At which biaxial strain in the (10-10) plane does the band gap of Mg3ZnO4 (R-3m) hit 3.41 eV, within 0.01 eV? We find out by running PBE+rVV10L calculations in VASP. The crystal structures had been relaxed beforehand with PBEsol. The settings available for runs are -2.25, -1.5, -0.75 and 0 %, and only those.

Starting point: 0 %, which gives 3.29 eV. Too low at the very first setting, which was already at the edge of the range. So the search can only continue on one side, and −1.5 % is the next stop. It returns 3.41 eV. That result is within the tolerance, which wraps up the search after two runs.